# A wanted volume per atom among crystals that contain titanium

The search covers 10 crystals that contain titanium and looks for a volume per atom of 11.381 Å³ ± 0.300 Å³. Each candidate gets its own PBEsol calculation in Quantum ESPRESSO 7.5.

The following list shows the mean atomic mass, known for all candidates.

| candidate | mean atomic mass (u) |
|---|---|
| ZrTi2CoSi4 (Pmm2) | 44.8 |
| TiAlW4 (Cmmm) | 135.0 |
| ZrTi5 (P-6m2) | 55.1 |
| Ti3InC (Pm-3m) | 54.1 |
| Ti8CN3 (C222) | 36.4 |
| SrTi3O6 (P4/mmm) | 32.7 |
| Ti3Co4 (I4/mmm) | 54.2 |
| MgTi3B8 (P6/mmm) | 21.2 |
| Ba2TiPbO6 (P4/mmm) | 62.6 |
| TiSi2GeO8 (Immm) | 25.4 |

Earlier results on crystals that contain titanium guide the selection. Where the mean atomic mass is higher, the volume per atom is mostly larger as well. We start with TiSi2GeO8. Its volume per atom comes out as 8.883 Å³. The result falls short of the target. We move to a higher mean atomic mass and pick Ti3InC (54.1 u), which gives 14.795 Å³. The linear estimate from the last two results is a mean atomic mass of about 37.5 u. The nearest remaining candidate is Ti8CN3, at 36.4 u, which gives 12.505 Å³. The last two results, joined by a straight line, call for a mean atomic mass near 27.7 u. Among the candidates left, SrTi3O6 at 32.7 u comes nearest and gives 11.340 Å³. That is within the tolerance, so this crystal is the one sought. The search stops here.